### Finding the pressure that gives SnPbSeS (R3m) the wanted mean nearest-neighbour distance

At which pressure does the mean nearest-neighbour distance of SnPbSeS (R3m) reach 2.889 Å, within 0.003 Å? I ran PET-OMAD-S calculations in UPET to find out. The runs are limited to the following settings: 0, 1, 2 and 3 GPa.

Starting at 3 GPa gives 2.874 Å. The value so far is too low. Since pressure usually brings the atoms closer together, the next run goes to 2 GPa, which gives 2.890 Å. That meets the target of 2.889 Å within the tolerance. The search is finished.